### Screening crystals that contain nickel by volume per atom

Calculations with PBE in GPAW are used, one candidate at a time, to find which of 10 crystals that contain nickel reaches a volume per atom of 14.52 Å³, allowing 0.10 Å³.

The following table lists the candidates with the mean atomic mass of each, taken as known.

```
candidate	structure	mean atomic mass (u)
NiAg	WC type	83.3
Fe4Co3Ni	Im-3m	57.4
TiAlCoNi	P4mm	48.1
LiTiNiCu	P4mm	44.3
NiPtGe2	Pmc2_1	99.8
TiNi	P4/nmm	53.3
Ti4CoNi3Si4	Pm	44.9
Co2NiRh	P3m1	69.9
Mn3CoNi2P3	Amm2	48.2
ZrHfNiP	P2_1/m	89.8
```

Earlier results for crystals that contain nickel point to a tendency for the volume per atom to be larger when the mean atomic mass is higher, and the search makes use of this.

1. The crystal Fe4Co3Ni comes first, and its volume per atom turns out to be 11.58 Å³.
2. The value is too low, which points to a higher mean atomic mass. The next choice, ZrHfNiP at 89.8 u, yields 16.55 Å³.
3. That is too high, so a crystal with a lower mean atomic mass is chosen next: Co2NiRh, whose mean atomic mass is 69.9 u. It gives 12.00 Å³.
4. A straight line through the last two results puts the target at a mean atomic mass of about 80.9 u. Of the candidates left, NiAg comes nearest, at 83.3 u, and gives 14.38 Å³.

After four runs, the closest result remains that of NiAg, at 14.38 Å³. The search rule and the values obtained so far indicate that the wanted crystal has a mean atomic mass between 83.3 u and 89.8 u, and as no untried candidate lies in that range, the search ends without a match.